At which biaxial strain in the (100) plane does the strain normal to the plane of TaMn3Zn4 (Cmmm) come to -2.842 %, within 0.300 %? We answer this with PET-OMat-S calculations in UPET 0.3.1. The settings we can compute are limited to -1.5, -0.75, +0.75 and +1.5 %.

Our first run is at +0.75 % and gives -1.279 %. So far the result is too high. We know that a crystal that is stretched in a plane usually gets thinner across it, and that points the search toward +1.5 %. The run with +1.5 % gave -2.635 %. The run at +1.5 % gives -2.635 %, which meets the target. The search took two runs.